At which biaxial strain in the (001) plane does the minimum direct gap of PbSeO3 (P2_1/m) reach 2.616 eV, within 0.005 eV? Calculations with LDA in VASP answer this. We use crystal structures that rVV10 relaxed beforehand. The available runs use -1.6, -0.8, 0, +0.8 and +1.6 %, and nothing lies in between.

A first run at 0 % returns 2.670 eV. The result lies above the target, and one run leaves the direction open. We therefore calculate at +1.6 % and find 2.614 eV.

With this value inside the tolerance, no further run is needed. Exactly 2.616 eV would correspond to about +1.543 %, interpolating between the runs.